# Selection of a crystal with a chosen formation energy from crystals of space group Pa-3

Candidates from a set of 10 crystals of space group Pa-3 are calculated in turn, with SevenNet-0 in SevenNet, until one has a formation energy within 0.03 eV/atom of -0.96 eV/atom. The volume per atom of each candidate is known from earlier calculations and is listed below.

```
candidate  volume per atom (Å³)
RuO2                        9.8
CoTe2                      21.1
PdS2                       17.3
CoS2                       13.9
IrO2                       10.0
AlSb                       27.6
PtBi2                      26.6
CoSe2                      16.7
MgTe2                      30.1
TiO2                        9.7
```

Among crystals of space group Pa-3, a larger volume per atom has mostly gone with a higher formation energy in earlier results. The choice of candidates follows this.

1. The first candidate is IrO2. Its formation energy comes out as -0.71 eV/atom.
2. The value lies above the target. Next comes TiO2, which has a smaller volume per atom, namely 9.7 Å³, and gives -2.91 eV/atom.
3. To raise the value, a candidate with a larger volume per atom is taken: RuO2, at 9.8 Å³. The result is -0.96 eV/atom.

This crystal is the one sought, and the search ends.